Tuning the density of TiMoN2O2 (C2/m) by biaxial strain in the (010) plane

We search for the biaxial strain in the (010) plane that brings the density of TiMoN2O2 (C2/m) to 4.33 g/cm³ within 0.01 g/cm³, using PBE in SIESTA. Runs are available at -1, -0.5, 0, +0.5 and +1 % and at no other setting.

A first calculation at 0 % gives 4.39 g/cm³. The value so far is too high. Since stretching a crystal usually lowers its density, the search moves to +0.5 %, which gives 4.36 g/cm³.

The linear estimate from the last two runs points to about +1.00 %, so we run at +1 %, the closest available setting. It yields 4.33 g/cm³. This falls inside the tolerance, and no further run is needed.

The table that follows summarizes the runs above, ordered as we make them.

\begin{tabular}{lr}
\hline
strain (\%) & density (g/cm³) \\
\hline
0 & 4.39 \\
0.5 & 4.36 \\
1 & 4.33 \\
\hline
\end{tabular}